Goal: one of 11 crystals that contain tantalum with a volume per atom of 14.7 Å³, within 0.2 Å³. Candidates are calculated singly with PET-OMAD-S in UPET.

I start from the known mean atomic mass of the candidates, listed here.

| candidate | structure | mean atomic mass (u) |
|---|---|---|
| Ta2PtWSi4 | Pm | 106.6 |
| Ta2Nb2CN3 | Cmm2 | 75.2 |
| TaSi5C6 | P3m1 | 32.8 |
| TaVN2 | P31m | 65.0 |
| TaNbW2C2N2 | Pm | 86.7 |
| TaVN | P3m1 | 82.0 |
| TaV | Cmmm | 115.9 |
| TaAl2 | Cmmm | 78.3 |
| Ta2WMo2C5 | P3m1 | 79.8 |
| TaMoN2 | Pmma | 76.2 |
| Hf2TaNbSi4 | Pmmm | 92.9 |

Among crystals that contain tantalum, a higher mean atomic mass has mostly gone with a larger volume per atom in earlier results, and this guides my choice.

The first candidate is TaVN, with a volume per atom of 11.7 Å³. The result is below the target. Next is Ta2PtWSi4, with a higher mean atomic mass of 106.6 u, which gives 14.8 Å³. With this crystal the search is complete after two runs.